Worked exercise: using LDA in VASP, determine the biaxial strain in the (001) plane for which the maximum atomic spin moment of TaMnAlRu (F-43m) equals 0.630 μB to within 0.004 μB. The settings at which a run can be made are -1.5, -1, -0.5 and 0 %, and none besides.

Starting at 0 %, the result is 0.677 μB.

The opening run, at an extreme setting, gave too high a value. That leaves settings on a single side. Next is -1 %, with a result of 0.632 μB.

That result is close enough to the target of 0.630 μB, and the search ends after two runs.